## Finding the share of F replaced by H that gives NaF (rock salt) the wanted Young's modulus

The aim is to locate the share of F replaced by H for which NaF (rock salt) has a Young's modulus of 77.2 GPa, accurate to 1.0 GPa, and CP2K 2026.2 calculations at the rev-vdW-DF2 level serve this purpose. Because runs can be performed only at 0, 25, 50 and 100 %, the discussion that follows is confined to these settings.

The search begins at 25 %, where the result is 70.8 GPa.
The first value undershoots, and to learn which way to proceed a run at 100 % is added, which gives 58.0 GPa.
Reversing direction after a step the wrong way, the search continues at 0 % and obtains 77.2 GPa.
This value is within the tolerance of the target, so no further runs were needed, and the search was complete after three runs.